### The lattice parameter a of LaScO3 (P-6m2) as a function of pressure

This exercise finds the pressure giving LaScO3 (P-6m2) a lattice parameter a of 5.8315 Å, within 0.0060 Å. All runs are PBEsol calculations in Quantum ESPRESSO. The choice of settings is limited to 0, 1.5, 3 and 6 GPa.

A first run at 0 GPa returns 5.9400 Å. The value so far is too high. Since pressure usually shortens the lattice parameters, the next run uses 1.5 GPa. It gives 5.9101 Å. A straight line through the last two runs reaches the target at about 5.4 GPa. The nearest available setting is 6 GPa, which gives 5.8281 Å. The deviation from the target of 5.8315 Å is within the tolerance, so no further runs are needed.